Our task is to find, among 14 crystals of three elements, a crystal with a minimum direct gap of 2.01 eV, within 0.10 eV. Each candidate gets its own r2SCAN calculation in GPAW 26.7.0.

From earlier calculations we already have the volume per atom of each candidate, and we put them in a table.

```
candidate,volume per atom (Å³)
AgAuF4 (I4/mcm),14.7
MgTiO3 (R-3),10.3
RbAuSe (Cmcm),33.0
TaBrO2 (P4/mmm),19.6
AlTlS2 (P6_3/mmc),20.8
SiGeO4 (P-42_1m),8.6
InAgSe2 (P-4m2),28.0
Li2IBr (P4/mmm),24.3
K4ZnSb2 (C222_1),38.9
SrTiO3 (cubic perovskite),12.0
SiGe3O8 (P2/m),9.0
CsNa2Bi (Heusler),34.6
CaTiO3 (R3m),11.6
Na2HgI4 (I-4),44.2
```

Here the volume per atom helps us. For crystals of three elements, earlier results show that a larger volume per atom mostly means a smaller minimum direct gap, so we pick candidates accordingly.

First up is MgTiO3. It comes out at 4.05 eV. Since we're above the target, we try InAgSe2, with its larger volume per atom of 28.0 Å³. It gives 0.17 eV. A straight line through the last two results puts the target at a volume per atom of about 19.6 Å³. Of the crystals left, TaBrO2 comes nearest, at 19.6 Å³, and gives 2.50 eV. We take a linear estimate through the last two results: a volume per atom of about 21.4 Å³. The best match left is AlTlS2, at 20.8 Å³, which gives 1.81 eV. We stop the search at this point. Every result so far, read together with the search rule, points to a volume per atom from 19.6 Å³ to 20.8 Å³. None of the remaining candidates sits in that interval. Of everything we computed, AlTlS2 comes closest with 1.81 eV.